# Crystals of three elements: screening for a target band gap

Among 10 crystals of three elements, we look for a band gap of 0.633 eV within 0.090 eV, running PBE+D3 calculations in SIESTA for one candidate at a time. Earlier calculations provide the volume per atom of each candidate, listed below.

| candidate | structure | volume per atom (Å³) |
|---|---|---|
| NaZnP | P4/nmm | 18.3 |
| Zn3In2S6 | P3m1 | 21.4 |
| MgSnN2 | R3m | 14.7 |
| MgZnO2 | Cmmm | 12.7 |
| Mg2SiO4 | Pnma | 10.6 |
| Ag2BrF | P4/nmm | 20.2 |
| Al5P4N | Imm2 | 18.3 |
| ZnSnO3 | R-3 | 11.9 |
| Sn4Se3S5 | Cm | 24.7 |
| SiGeO4 | Cmmm | 8.9 |

Earlier results for crystals of three elements show that those with a larger volume per atom mostly have a smaller band gap, and this guides the choice.

The search begins with Mg2SiO4. Its band gap is 4.638 eV. Too high. We therefore turn to Zn3In2S6, whose volume per atom is larger at 21.4 Å³, and obtain 0.200 eV. A linear estimate from the last two results suggests a volume per atom of roughly 20.3 Å³. The closest remaining candidate is Ag2BrF, with 20.2 Å³, whose calculation yielded 0.592 eV. This is the crystal in question, and the search ends after three runs.